Calculations with MACE-MPA-0 in MACE, carried out for one candidate at a time, are used to find which of 10 crystals that contain copper has a Debye temperature of 404 K within 7 K. The table below lists the volume per atom of each candidate, taken from earlier calculations.

```
candidate  structure  volume per atom (Å³)
La2TiCuO6      Fm-3m                12.266
Al2CoCu      Heusler                12.139
MnCuS2          R-3m                16.678
Cu2AgPt           P2                14.479
Al2CuAg         P3m1                15.482
Cs2CuAgO2       C2/m                28.933
CoCu            R-3m                11.449
Zn3Cu2O5         R3m                12.149
TaAl5CuW      P4/mmm                14.758
CoCu2Ag         C2/m                13.366
```

Earlier calculations on crystals that contain copper indicate that volume per atom and Debye temperature mostly move in opposite directions: a larger volume per atom usually accompanies a lower Debye temperature. The candidates are chosen accordingly.

Calculated first, CoCu2Ag has a Debye temperature of 317 K.

A result below the target calls for a crystal with a smaller volume per atom. The next candidate, CoCu (11.449 Å³), gives 435 K.

A linear estimate from the last two results puts the target near a volume per atom of 11.953 Å³. The nearest remaining candidate is Al2CoCu, at 12.139 Å³, which yields 461 K.

The result for Al2CoCu moved away from the target, contrary to the rule of thumb, so the volume per atom does not determine the outcome alone. The search continues. A result above the target calls for a crystal with a larger volume per atom. The next candidate, La2TiCuO6 (12.266 Å³), gives 404 K.

With its result inside the tolerance, this crystal is the one sought, and no further candidates are examined.